For ReB2 (P6_3/mmc), the pressure is varied until the density comes to 12.994 g/cm³ within 0.010 g/cm³. Runs use GPAW with r2SCAN. Calculations can be run at 0, 2, 4 and 8 GPa and at no other settings.

Run 1 at 0 GPa: 12.716 g/cm³. The current value is too low. Since pressure raises the density, the next run uses 4 GPa, which gives 12.860 g/cm³. A straight line through the last two runs reaches the target at about 7.7 GPa. The nearest available setting, 8 GPa, gives 12.998 g/cm³. The tolerance is met, which completes the search after three runs.